## Finding the biaxial strain in the (0001) plane at which Ba3Nb2ZnO9 (P-3m1) reaches a target band gap

At which biaxial strain in the (0001) plane does the band gap of Ba3Nb2ZnO9 (P-3m1) reach 2.882 eV, within 0.001 eV? We answer this with rev-vdW-DF2 calculations in VASP 6.6.1. We did not relax the structures again. They had been relaxed with PBE before. The available settings are -2.4, -1.2, 0, +1.2 and +2.4 %. Runs at any other setting are not possible.

Our first calculation is at 0 %. It yields 2.853 eV. We are below the target. To find the direction, we also run at +2.4 %. This gives 2.718 eV.

The direction was wrong. We turn around and try -2.4 %. It gives 2.882 eV. The result lies within the tolerance of the target value. We stop.